**A crystal with a set lattice thermal conductivity at 300 K among crystals with the zinc-blende structure**

Goal: find among 12 crystals with the zinc-blende structure one with a lattice thermal conductivity at 300 K of 28.7 W/(m K) within 5.0 W/(m K). Candidates are calculated one after another using r2SCAN in VASP 6.6.1.

The following table gives the Debye temperature of each candidate. All values come from earlier calculations.

| candidate | elastic Debye temperature (K) |
|---|---|
| BAs | 700.5 |
| HgTe | 136.7 |
| MgTe | 198.2 |
| GaAs | 343.8 |
| ZnS | 356.4 |
| InAs | 247.8 |
| InSb | 203.6 |
| InP | 305.8 |
| MgSe | 264.1 |
| SiGe | 476.1 |
| CdS | 215.9 |
| BeSe | 464.8 |

Among crystals with the zinc-blende structure, a higher Debye temperature mostly goes with a higher lattice thermal conductivity at 300 K. This is known from earlier results. The search uses it to pick candidates.

The first candidate is CdS. Its lattice thermal conductivity at 300 K comes out as 16.3 W/(m K). Too low. So the next pick has a higher Debye temperature. MgSe, with 264.1 K, gives 27.4 W/(m K). This crystal fits. The search is complete after two runs.